# Tuning the band gap of Mo2TeSe3 (Pmm2) by biaxial strain in the (010) plane

Mo2TeSe3 (Pmm2): which biaxial strain in the (010) plane gives a band gap of 0.44 eV, to within 0.03 eV? Calculations with LDA in GPAW with local orbitals should answer this. All crystal structures had first been relaxed with PBE+D3(BJ). Possible settings for the runs: -2.25, -1.5, -0.75 and 0 % only.

First run at -0.75 %: 0.64 eV. Result above target, direction not yet known. A further run at 0 % gives 0.66 eV. The value moved the wrong way. Switched to the opposite side, -2.25 %, which gives 0.36 eV. The last two runs, joined by a straight line, meet the target at roughly -1.65 %. Using -1.5 %, the nearest available, gives 0.50 eV. Result: no setting found. -2.25 % and -1.5 % bracket the target of 0.44 eV but both miss it by more than the tolerance, and no setting lies between them. Best is -1.5 % (0.50 eV). Linear estimate for the target: about -1.82 %.